# Tuning the mean nearest-neighbour distance of SiGe3 (P-4m2) by share of Ge replaced by Sn

For SiGe3 (P-4m2), the share of Ge replaced by Sn is sought at which the mean nearest-neighbour distance comes to 2.65 Å, with a tolerance of 0.01 Å. Each run uses PBEsol as implemented in VASP. The available runs are restricted to the settings 0, 33.3, 50, 83.3 and 100 %.

The search starts at 100 %, where the result is 2.68 Å. Because the initial run was made at the extreme setting and its value was too high, the search could continue in one direction only. At 50 % the value is 2.50 Å. The results at 50 % and 100 % enclose the target. A run at the intermediate setting 83.3 % gives 2.65 Å. The result agrees with the target of 2.65 Å within the tolerance, so no further run is needed.

For reference, the complete sequence of runs is tabulated below.

| share replaced (%) | mean nearest-neighbour distance (Å) |
|---|---|
| 100 | 2.68 |
| 50 | 2.50 |
| 83.3 | 2.65 |